### A screen of crystals of space group Amm2 by shear modulus

The aim is to find, among 8 crystals of space group Amm2, a crystal whose shear modulus is 106.6 GPa to within 2.0 GPa. Candidates were calculated one after another using PET-OMat-S in UPET 0.3.1. The following table lists the mean nearest-neighbour distance of each candidate, taken from earlier calculations.

```
candidate   mean nearest-neighbour distance (Å)
AlB3As4                                  2.1436
Zr3Ti5N4                                 2.1310
AlB3P4                                   2.0299
Hf3TiN2                                  2.1749
MnCu7Sb4                                 2.6210
Fe2CoPd3                                 2.5920
AlB3N4                                   1.6057
Hf2Ni8As3P                               2.3607
```

Within crystals of space group Amm2, the mean nearest-neighbour distance and the shear modulus have mostly moved in opposite directions in earlier results, those with a larger mean nearest-neighbour distance having a lower shear modulus. The next candidate is chosen accordingly.

For MnCu7Sb4, the first candidate, the calculated shear modulus is 35.6 GPa.

The next candidate is Hf3TiN2, selected for its smaller mean nearest-neighbour distance of 2.1749 Å, since the previous value was too low. Its result is 107.5 GPa.

Since the value is within the tolerance, this crystal is identified as the one sought, and no further candidates need to be examined.